The aim is to find which of 14 films with (11-20) faces that contain antimony has an ionisation energy of 3.864 eV within 0.060 eV. Calculations with PBEsol in Quantum ESPRESSO 7.5 treat the candidates one after the other.

Earlier calculations give the following values of mean nearest-neighbour distance for the candidates.

```
candidate	crystal structure	film	mean nearest-neighbour distance (Å)
GaInSbN(11-20)	R3m	3.9 Å	2.0935
Ga2In2SbAsN2(11-20)	–	7 Å, Sb at the surface	2.1680
In2SbP(11-20)	P3m1	8.7 Å	2.5921
BaTaSbO6(11-20)	P312	8.1 Å	2.0061
Ga5Sb2As2P(11-20)	R3m	6.2 Å	2.4578
In5Sb2As3(11-20)	R3m	4.4 Å	2.6346
GaInBiSb(11-20)	R3m	9.1 Å	2.7309
CaZrNi2Sb2(11-20)	R3m	8.7 Å	2.5508
In3SbP2(11-20)	P3m1	8.6 Å	2.5737
Na6BiSb(11-20)	P-6m2	13.4 Å	3.0809
Na2LiSbO4(11-20)	P-6m2	3.6 Å	1.9897
HgGeSb2(11-20)	R3m	4.5 Å	2.6083
B5Sb2AsP2(11-20)	R3m	6.9 Å	2.0046
Mg4InSb(11-20)	R-3m	4.8 Å	2.8168
```

The choice of candidates follows a trend seen in earlier results for films with (11-20) faces that contain antimony. In these, a larger mean nearest-neighbour distance usually comes with a lower ionisation energy.

For B5Sb2AsP2(11-20), the first candidate, the calculation gives 5.112 eV.

This is too high, so we turn to a crystal with a larger mean nearest-neighbour distance: Ga5Sb2As2P(11-20), with a mean nearest-neighbour distance of 2.4578 Å, gives 4.906 eV.

The value exceeds the target. We therefore choose Mg4InSb(11-20), whose mean nearest-neighbour distance is larger at 2.8168 Å, and obtain 3.684 eV.

A straight line through the last two results puts the target at a mean nearest-neighbour distance of about 2.7639 Å. Of the remaining candidates, GaInBiSb(11-20) comes closest (2.7309 Å) and gives 4.363 eV.

After four runs, we close the search without a suitable crystal. To meet the target of 3.864 eV, the crystal needs a mean nearest-neighbour distance between 2.7309 Å and 2.8168 Å according to the data and the search rule. No remaining candidate falls in this interval, and Mg4InSb(11-20) comes closest at 3.684 eV.